We want to find, among 8 crystals of two elements, a crystal whose density is 5.667 g/cm³, allowing 0.100 g/cm³. The density is calculated for one candidate after another with rVV10 in VASP 6.6.1. The mean atomic mass is already known for each candidate, as listed below.

| candidate | structure | mean atomic mass (u) |
|---|---|---|
| HfSe2 | P6_3/mmc | 112.1 |
| MnCl2 | P4/mmm | 41.9 |
| AlSb | zinc blende | 74.4 |
| TiNb | CsCl type | 70.4 |
| VTe2 | CdI2 type | 102.0 |
| GeSe | rock salt | 75.8 |
| GeO | P4/nmm | 44.3 |
| SnSe | Pnma | 98.8 |

For crystals of two elements, earlier results suggest that where the mean atomic mass is higher, the density is mostly higher as well. That points us toward the next candidate.

First we calculate HfSe2 and obtain 7.211 g/cm³. The result exceeds the target. Next comes GeSe, with a lower mean atomic mass of 75.8 u, and it gives 5.313 g/cm³. Too low. The next candidate, SnSe, has a higher mean atomic mass of 98.8 u and gives 5.662 g/cm³. So this is the crystal in question, and no further candidates need to be checked.